The aim is to find, among 12 crystals that contain scandium, one whose maximum zone-centre phonon frequency without LO shift comes to 228.4 cm⁻¹, within 20.0 cm⁻¹. I ran PET-OMat-S in UPET for one candidate at a time.

Each candidate's bulk modulus is known from earlier calculations and is given in the following table.

| candidate | structure | bulk modulus (GPa) |
|---|---|---|
| Sc7GaN8 | P2/m | 193.58 |
| MgScAg2 | Heusler | 72.84 |
| La2ScFeO6 | Pm | 87.79 |
| ScIn4SbAs5N | P3m1 | 45.91 |
| Sc2AlGa3N6 | P2/m | 191.61 |
| YSc4N5 | R-3m | 183.93 |
| Sc3HfCu8 | R3m | 108.08 |
| YScAl4N6 | Cm | 166.63 |
| ScAlIn2N4 | R3m | 185.79 |
| ScAlCdAu | F-43m | 85.55 |
| Y3ScRh4 | Im-3m | 111.93 |
| Y2ScAlN4 | R-3m | 172.37 |

The choice of candidates follows earlier results for crystals that contain scandium: there, those whose bulk modulus is higher mostly have a maximum zone-centre phonon frequency without LO shift that is higher as well.

I started with ScAlIn2N4, whose maximum zone-centre phonon frequency without LO shift came out as 628.6 cm⁻¹. The result was above the target, so the next run was ScAlCdAu, with its lower bulk modulus of 85.55 GPa. It gave 234.3 cm⁻¹. The value is close enough to 228.4 cm⁻¹, so this crystal is the one I wanted, found after two runs.